The question is at which pressure the change in volume per atom of Mg3BiAs2P (P-6m2) reaches −2.970 %, within 0.100 %. I answered it with PET-OMAD-S+D3(BJ) calculations in UPET. I can only run it at 0.5, 1, 1.5 and 2 GPa.

At 2 GPa, the first result is −3.952 %.

My first run sat at the very end of the available settings. Its value came out too low. So the search can only move in one direction. I ran 1 GPa next. The result is −2.081 %.

A linear estimate through the last two runs points to about 1.48 GPa. 1.5 GPa is the nearest setting available, and it gives −3.026 %.

This one is within the tolerance. The search is finished.

For reference, this is the full list of runs in order.

| pressure (GPa) | change in volume (%) |
|---|---|
| 2 | −3.952 |
| 1 | −2.081 |
| 1.5 | −3.026 |